Finding a crystal with a set maximum zone-centre phonon frequency without LO shift among crystals that contain tin

Which of 11 crystals that contain tin has a maximum zone-centre phonon frequency without LO shift of 762.8 cm⁻¹, within 20.0 cm⁻¹? The search answers this by calculating one candidate at a time with PBEsol in ABINIT 10.8.3. For each candidate, the volume per atom is already known from previous calculations. The table collects these values.

| candidate | volume per atom (Å³) |
|---|---|
| RhSn2 (fluorite) | 21.119 |
| KSnF3 (cubic perovskite) | 20.131 |
| BaSnO3 (cubic perovskite) | 14.115 |
| SnPb2SeS2 (P-3m1) | 25.894 |
| SiSn (zinc blende) | 26.963 |
| GeSnO3 (cubic perovskite) | 12.934 |
| Ba2SnPbO6 (Fm-3m) | 14.951 |
| HfSnO4 (Cmmm) | 12.293 |
| Si5Sn3 (P-4m2) | 25.046 |
| GeSnSeS (R3m) | 22.826 |
| MgCuSn (half-Heusler) | 19.441 |

Among crystals that contain tin, a larger volume per atom mostly goes with a lower maximum zone-centre phonon frequency without LO shift. The search uses this to pick candidates.

The first run is for Si5Sn3. It gives 423.6 cm⁻¹. The target is higher than this. A smaller volume per atom is needed. MgCuSn, with 19.441 Å³, yields 230.7 cm⁻¹. For MgCuSn, the value went the wrong way. The volume per atom alone does not decide the outcome. The search continues. We are below the target. The next crystal, HfSnO4, has a smaller volume per atom (12.293 Å³) and gives 758.4 cm⁻¹. HfSnO4 meets the target with 758.4 cm⁻¹. The search took three runs.